## GaSe (P-6m2): steering its band gap with the shear strain between [1-100] and [11-20]

Calculations with TASK in GPAW are used to find the shear strain between [1-100] and [11-20] at which the band gap of GaSe (P-6m2) comes to 2.236 eV, within 0.010 eV. All geometries had first been relaxed with HSE06+D3, a different method from the one used here. The available runs cover 0, +1.2, +2.4 and +3.6 % and nothing in between.

We start at +3.6 % and obtain 2.146 eV. With the first run at an extreme setting already falling short, the search can move in one direction only. It continues with +1.2 % and obtains 2.264 eV. The target lies between the results at +1.2 % and +3.6 %, so the next run goes to +2.4 %, between the two. It gives 2.205 eV. No setting reaches the target of 2.236 eV. It lies between the results for the neighbouring settings +1.2 % and +2.4 %, but neither is within the tolerance. The closer of the two is +1.2 %, with 2.264 eV, and a straight line between the two results meets the target at about +1.8 %.

All of the runs discussed above are gathered here in the order they were performed.

```
strain (%),band gap (eV)
3.6,2.146
1.2,2.264
2.4,2.205
```